This memo describes a search for the biaxial strain in the (0001) plane at which BP (wurtzite) has a maximum zone-centre phonon frequency without LO shift of 782 cm⁻¹, within 2 cm⁻¹. Each run is a calculation with PBE in GPAW. Only the settings -1, -0.5, 0, +0.5 and +1 % can be used for the calculations.

We start at 0 %, which gives 798 cm⁻¹. That is above the target, but one point does not tell which way to go. A run at +0.5 % gives 788 cm⁻¹. The straight line through the last two points crosses the target at about +0.80 %. Running at +1 %, the closest available setting, gives 782 cm⁻¹. This meets the tolerance, and no further runs are needed.

A complete record of the runs, kept in the order in which they were made, is given below.

```
strain (%)  max. phonon at Γ, no LO shift (cm⁻¹)
0                                            798
0.5                                          788
1                                            782
```